For BP (zinc blende), which biaxial strain in the (001) plane brings the volume per atom to 11.26 Å³, give or take 0.05 Å³? We find out by running PBEsol in ABINIT. Keep in mind that the runs are limited to -3, -1.5, 0, +1.5 and +3 %.

The first run, at 0 %, gives 11.55 Å³.

So far the result is too high. We know that stretching a crystal usually gives it more volume. That points us to -1.5 %, and this run gives 11.28 Å³. This lands close enough to 11.26 Å³, and we stop.